### A target maximum zone-centre phonon frequency without LO shift among crystals of four elements

I wanted one of 13 crystals of four elements with a maximum zone-centre phonon frequency without LO shift of 546.78 cm⁻¹, within 10.00 cm⁻¹. The candidates were calculated one by one with PET-MAD-S 1.6 in UPET 0.3.1. Earlier calculations give the following bulk modulus for the candidates:

| candidate | structure | bulk modulus (GPa) |
|---|---|---|
| Ta2NbCN2 | Amm2 | 271.5 |
| ZrHfNbN3 | I4mm | 224.8 |
| Al3Ga2InP6 | P31m | 78.0 |
| Zn5TeSe2S2 | R3m | 62.2 |
| Zn2HgTe2Se | Imm2 | 47.3 |
| TaW2MoSi8 | P2/m | 182.3 |
| TaWMoN3 | Amm2 | 284.4 |
| InAg9SnBi | P3m1 | 71.5 |
| AlGaSbP | Cm | 63.8 |
| Al4GeSb2Se | I-42m | 55.4 |
| RbLaAl2Ge2 | Pmm2 | 52.9 |
| MgZn2SeS2 | P3m1 | 64.1 |
| Zr10AlGaPb6 | P-31m | 90.6 |

For crystals of four elements, earlier results suggest that those with a higher bulk modulus mostly have a higher maximum zone-centre phonon frequency without LO shift too. That helps narrow down which candidate to try.

The first candidate is Zr10AlGaPb6, and its maximum zone-centre phonon frequency without LO shift comes out at 327.71 cm⁻¹.

That's too low, so next is a crystal with a higher bulk modulus: ZrHfNbN3, at 224.8 GPa. It gives 554.72 cm⁻¹.

This one meets the target of 546.78 cm⁻¹, so the search ends here after two runs.